## Finding the pressure that gives LiMo3S6 (P-3m1) a target lattice parameter a

For LiMo3S6 (P-3m1), we look for the pressure that gives a lattice parameter a of 3.2395 Å within 0.0040 Å, using GFN1-xTB calculations in tblite. Runs are possible only at 0, 1.5, 3 and 4.5 GPa, and the search therefore stays within this set.

The first run, at 0 GPa, gives 3.2904 Å. So far the value is too high. We know that pressure usually shortens the lattice parameters. The next run therefore uses 3 GPa and returns 3.2381 Å. This lies within the tolerance, and the search ends after two runs. Interpolating between the runs, we place exactly 3.2395 Å at about 2.92 GPa.